**Setting the mean nearest-neighbour distance of Li8HfO6 (R-3) by adjusting the biaxial strain in the (0001) plane**

Using PBEsol in VASP, we look for the biaxial strain in the (0001) plane that brings the mean nearest-neighbour distance of Li8HfO6 (R-3) to 1.943 Å, within 0.003 Å. The set of possible runs is fixed: 0, +1.2, +2.4 and +3.6 %.

The search begins with a run at 0 %, giving 1.926 Å. As stretching a crystal usually moves its atoms apart, and the result so far is too low, +1.2 % is tried next. It yields 1.942 Å. This meets the target of 1.943 Å within the tolerance, so no further runs are needed.